Which of the point defects in crystals that contain carbon reaches a wanted maximum gap near the Fermi level

I look among 11 point defects in crystals that contain carbon for one with a maximum gap near the Fermi level of 1.40 eV within 0.06 eV, calculating each candidate in turn with PBE in GPAW.

The distance to the site's neighbours of each candidate is known from earlier calculations and is listed below.

| candidate | crystal structure | defect | mean distance to neighbours (Å) |
|---|---|---|---|
| HfSiC2 | R3m | 7.14% P, +2.25% biaxial strain in the (0001) plane | 2.392 |
| Si5SnC6 | P3m1 | In-doped, cell of 36 atoms | 2.188 |
| Si2GeC | I-42d | P-doped, cell of 32 atoms | 2.348 |
| SiC | P3m1 | Sb-doped, cell of 40 atoms | 2.068 |
| Al4C3 | C2/m | Ge-doped, +1.2% biaxial strain in the (11-20) plane, cell of 28 atoms | 2.031 |
| Al2CS | R3m | P-doped, cell of 28 atoms | 2.338 |
| NaLiC2 | Imm2 | Be-doped, cell of 32 atoms | 1.673 |
| GeC | zinc blende | N-doped, cell of 32 atoms | 2.035 |
| TiSi5C6 | P3m1 | In-doped, cell of 48 atoms | 2.172 |
| SiSnC2 | P6_3mc | 25% Bi | 2.524 |
| ZrSiC2 | P6_3mc | Bi-doped, cell of 32 atoms | 2.264 |

In earlier results for point defects in crystals that contain carbon, the maximum gap near the Fermi level mostly falls as the distance to the site's neighbours rises, so a larger distance to the site's neighbours points to a smaller maximum gap near the Fermi level. I picked candidates on that basis. The first candidate is In-doped TiSi5C6, with a maximum gap near the Fermi level of 1.13 eV. The result is too low. I move to a smaller distance to the site's neighbours and try Ge-doped Al4C3 (2.031 Å), which gives 1.16 eV. Since the value is below the target, I choose Be-doped NaLiC2, whose distance to the site's neighbours is smaller at 1.673 Å. Its result is 2.40 eV. I am ending the search without a match. From the results so far and the rule that guided the search, the crystal I want should have a distance to the site's neighbours between 1.673 Å and 2.031 Å, but none of the untried candidates falls in that range. The closest result was that of Ge-doped Al4C3, at 1.16 eV.